Biaxial strain in the (010) plane as a control on the density of AlAgPt2Mo12 (P2/m)

Using MACE-MPA-0 in MACE 0.3.16, we look for the biaxial strain in the (010) plane that brings the density of AlAgPt2Mo12 (P2/m) to 11.168 g/cm³, within 0.020 g/cm³. Here the calculation accepts only a few settings, namely -3, -2, -1 and 0 %.

We begin at 0 %, which gives 11.050 g/cm³.

The last value is too low, and stretching a crystal usually lowers its density. So we step to -2 %, where the calculation returns 11.293 g/cm³.

A linear estimate from the last two runs points to about -1.0 %. We run at -1 %, the closest setting we have, and get 11.173 g/cm³.

The result matches 11.168 g/cm³ within the tolerance, which ends the search.